## Screening crystals that contain silicon by mean nearest-neighbour distance

Among 12 crystals that contain silicon, we look for a mean nearest-neighbour distance of 1.94 Å within 0.04 Å, computing each candidate with PBE+D3(BJ) in Quantum ESPRESSO.

Each candidate comes with a known mean atomic mass, as listed here:

| candidate | mean atomic mass (u) |
|---|---|
| SiPI (Ima2) | 62.0 |
| Si3CO8 (Cmmm) | 18.7 |
| Si5C3 (R3m) | 22.1 |
| CaSi2Ge2 (P-3m1) | 48.3 |
| Mg4SiSnO8 (F-43m) | 26.6 |
| SrSi (Cmcm) | 57.9 |
| SiSeS (P3m1) | 46.4 |
| BaSi (Cmcm) | 82.7 |
| SiPbAs2 (P3m1) | 96.3 |
| MgSiN2 (P-6m2) | 20.1 |
| SiSnC2 (I-42d) | 42.7 |
| SiSeS (Ima2) | 46.4 |

For crystals that contain silicon, earlier results link a higher mean atomic mass with a larger mean nearest-neighbour distance in most cases. The next choice relies on this.

1. For SiPI, the first candidate, we obtain a mean nearest-neighbour distance of 2.34 Å.
2. Too high. Next comes SiSnC2, with a lower mean atomic mass of 42.7 u. We obtain 1.97 Å.

The value meets the target of 1.94 Å within the tolerance, so this crystal is the one we want.